Here 8 crystals of space group Pm-3m that contain boron are screened for an elastic constant C44 of 38.91 GPa, within 2.00 GPa. The elastic constant C44 of each candidate is computed separately with PBE in VASP. For each candidate, the formation energy is available from earlier calculations. The table that follows gives these values.

| candidate | formation energy (eV/atom) |
|---|---|
| CaB6 | −0.4082 |
| ScRh3B | −0.7547 |
| La3InB | −0.1802 |
| BaB6 | −0.4087 |
| La3AlB | −0.0275 |
| CeB6 | −0.5152 |
| SrB6 | −0.4502 |
| YB6 | −0.4046 |

Earlier results for crystals of space group Pm-3m that contain boron show that those with a higher formation energy mostly have a lower elastic constant C44. This guides the choice of candidates.

The first candidate is SrB6. Its elastic constant C44 comes out as 72.77 GPa. Since the result is too high, La3InB is chosen next for its higher formation energy of −0.1802 eV/atom. It yields 24.12 GPa. A result that is too low calls for a lower formation energy. The candidate YB6 has −0.4046 eV/atom. It yields 38.51 GPa. With this result, the target of 38.91 GPa is met within the tolerance. The crystal sought has thus been found.